We look for a crystal with an effective hole mass of 0.314 mₑ, within 0.004 mₑ, among 8 crystals of space group I-4m2. Candidates are calculated one at a time with rSCAN, using GPAW. From earlier calculations, the minimum direct gap is already known for each candidate. The values are as follows.

```
candidate   minimum direct gap (eV)
AlGa2As3                      1.353
AlGa2SbAs2                    0.725
AlIn2As3                      0.757
Al2InSbP2                     1.318
AlB2As3                       0.938
AlGa2As2P                     1.783
Al2GaP3                       2.171
Al2InSbAs2                    1.101
```

In earlier results for crystals of space group I-4m2, the minimum direct gap and the effective hole mass mostly rise together, so that a larger minimum direct gap tends to mean a larger effective hole mass. The candidates are picked with this in mind.

1. We start with AlB2As3, which gives 0.241 mₑ.
2. This is too low, so the next candidate has a larger minimum direct gap: AlGa2As3, whose minimum direct gap is 1.353 eV. It gives 0.167 mₑ.
3. The result for AlGa2As3 moved away from the target, against the rule of thumb, so the minimum direct gap does not settle the matter on its own. The search continues. Since the value is too low, the next choice is Al2GaP3, with a larger minimum direct gap of 2.171 eV. The result is 0.315 mₑ.

The result lies within the tolerance, which makes this the crystal the search set out to find.